## Matching a wanted mean nearest-neighbour distance within a set of crystals that contain gold

The task is to find a crystal with a mean nearest-neighbour distance of 2.7783 Å, within 0.0300 Å. There are 13 crystals that contain gold to choose from. We calculate them one by one with LDA in VASP 6.6.1. The table gives the known mean atomic mass of each candidate.

\begin{tabular}{lr}
\hline
candidate & mean atomic mass (u) \\
\hline
Ga2Au (antifluorite) & 112 \\
Ag2Au3Pt (P4mm) & 167 \\
Al3Ga3Au2Ir2 (Pm) & 107 \\
AgAu3PtIr (P4mm) & 181 \\
Ag2AuSb3 (Amm2) & 130 \\
Ag5AuSn6 (P-3m1) & 121 \\
Ga3In2AuSb6 (P3m1) & 114 \\
Mn2AuPd (Heusler) & 103 \\
VMn2AuO4 (Pmmm) & 53 \\
In3Au2 (P-3m1) & 148 \\
YInAg2Au2 (Imm2) & 136 \\
Cu4AgAuSn4 (Pm) & 103 \\
FeAuC2O6 (R-3) & 37 \\
\hline
\end{tabular}

Among crystals that contain gold, a higher mean atomic mass mostly goes with a larger mean nearest-neighbour distance. Earlier results show this. It guides our choice.

The search begins with Ag2Au3Pt, which gives 2.8107 Å. This is too high. So we pick a crystal with a lower mean atomic mass: In3Au2, with 148 u. It gives 2.7764 Å. The result is close enough to 2.7783 Å, and the search stops here.